We search 11 crystals of three elements for a volume per atom of 21.5 Å³, allowing a deviation of 0.5 Å³. The calculations, one candidate at a time, use PBE in the unnamed plane-wave code. The following table shows the known mean atomic mass of all candidates.

```json
[
  {"candidate": "CaTiSe3 (cubic perovskite)", "mean atomic mass (u)": 65},
  {"candidate": "Y3Ge6S (Fm-3m)", "mean atomic mass (u)": 73},
  {"candidate": "BaTiO3 (P1)", "mean atomic mass (u)": 47},
  {"candidate": "NaMg6Sb (Amm2)", "mean atomic mass (u)": 36},
  {"candidate": "Ga2SnSe4 (P4/mmm)", "mean atomic mass (u)": 82},
  {"candidate": "MgSn6N (P4/mmm)", "mean atomic mass (u)": 94},
  {"candidate": "ZnCd3O4 (I4/mmm)", "mean atomic mass (u)": 58},
  {"candidate": "LaGdO2 (I4/mmm)", "mean atomic mass (u)": 82},
  {"candidate": "SrRhB3 (Cmmm)", "mean atomic mass (u)": 45},
  {"candidate": "Mg3Sn3N (P4/mmm)", "mean atomic mass (u)": 63},
  {"candidate": "Sc2ZrN3 (P6/mmm)", "mean atomic mass (u)": 37}
]
```

We can guide the search with a trend seen in earlier results for crystals of three elements: where the mean atomic mass is higher, the volume per atom is mostly larger as well. As a first candidate we take LaGdO2, which gives 23.8 Å³. The result lies above the target. Following the rule of thumb, we pick a crystal whose mean atomic mass is lower, namely Y3Ge6S (73 u), and obtain 24.8 Å³. The result for Y3Ge6S moved away from the target, against the rule of thumb, so the mean atomic mass is not all that counts. We continue the search. Since we are above the target, the next candidate should have a lower mean atomic mass. We choose CaTiSe3, whose mean atomic mass is 65 u, and get 24.9 Å³. The rule of thumb fails for CaTiSe3, whose result lies further from the target than before. The mean atomic mass alone does not settle the matter, and we carry on. Because the value is above the target, we look for a lower mean atomic mass and take ZnCd3O4 (58 u). Its result is 12.8 Å³. From the last two results, a linear estimate gives a mean atomic mass of roughly 63 u. Among the candidates left, Mg3Sn3N is nearest with 63 u. The result is 21.4 Å³. This matches the target of 21.5 Å³, so the search stops after five runs.